Among 12 crystals that contain germanium, we look for an effective hole mass of 1.004 mₑ within 0.060 mₑ, running PBE calculations in GPAW for one candidate at a time. Earlier calculations provide the minimum direct gap of each candidate, listed below.

\begin{tabular}{lr}
\hline
candidate & minimum direct gap (eV) \\
\hline
ZnGeO2 (Pmn2\_1) & 2.0 \\
Si7Ge8Sn (Cm) & 0.4 \\
GeSe4C (Cc) & 1.2 \\
GePSe3 (P2\_1/c) & 1.5 \\
TiGe3O8 (Immm) & 1.6 \\
Si2Ge (C2/c) & 0.5 \\
Hf2SiGeO8 (Cmmm) & 1.5 \\
ZrTi2GeO8 (Imm2) & 1.5 \\
Ge3SnO8 (Pmmm) & 0.7 \\
HfSi2GeO8 (Pmmm) & 1.6 \\
Ti2Pt2SiGe (R3m) & 1.2 \\
ScTaPd2Ge2 (R3m) & 1.2 \\
\hline
\end{tabular}

The choice follows a trend from earlier results for crystals that contain germanium: where the minimum direct gap is larger, the effective hole mass is mostly larger. For ScTaPd2Ge2, the first candidate, we get 0.791 mₑ. Too low. We therefore turn to GePSe3, whose minimum direct gap is larger at 1.5 eV, and obtain 1.007 mₑ. This crystal is the one the search looks for, so it ends here.